# Finding the strain along [010] under uniaxial stress that gives TaAlO4 (C2/m) a prescribed density

The question to be answered is at which strain along [010] under uniaxial stress the density of TaAlO4 (C2/m) reaches 6.31 g/cm³, within 0.01 g/cm³. It is answered by calculations with PET-MAD-S 1.6 in UPET. Calculations can be carried out at the following settings only: 0, +1.5, +3 and +4.5 %.

The first run, at 0 %, gives 6.41 g/cm³.

It is known that stretching a crystal usually lowers its density. With the current value too high, the setting is therefore moved to +1.5 %, and 6.36 g/cm³ is obtained.

A straight-line estimate from the last two runs gives approximately +3.0 %. The nearest possible setting, +3 %, is taken, and a value of 6.31 g/cm³ results.

This is within the tolerance, and the search is ended.